The question was at which biaxial strain in the (11-20) plane the in-plane stress of Nb5N6 (P6_3/mcm) reaches 11.15 GPa, within 1.00 GPa. We answered it with PBEsol calculations in VASP 6.6.1. Calculations could be set up at -2, -1, +1 and +2 % and at no other settings.

We started at -1 %, which gave -6.06 GPa. Because more stretching needs more tensile stress and the last result was too low, the next setting followed directly: +1 %. Its run gave 5.67 GPa.

From a linear estimate through the last two runs, the target lay at about +1.9 %. We ran the nearest available setting, +2 %, and got 10.95 GPa. The value was within the tolerance, so we stopped after three runs.